Calculations with PBE in Quantum ESPRESSO seek the biaxial strain in the (001) plane at which the Fermi velocity of VAl3 (I4/mmm) equals 2.13 ×10⁵ m/s, within 0.01 ×10⁵ m/s. Structure relaxation was done earlier, with r2SCAN. Calculations are available only at 0, +1, +2 and +3 %.

A first calculation at 0 % yields 2.16 ×10⁵ m/s. A result that is too high at an extreme setting leaves settings on one side only. The search therefore continued with +2 %. This run gave 2.10 ×10⁵ m/s.

A linear estimate from the last two runs puts the target near +1.0 %. The closest setting is +1 %, which gives 2.13 ×10⁵ m/s. The value is within the tolerance of the target, so the search stopped.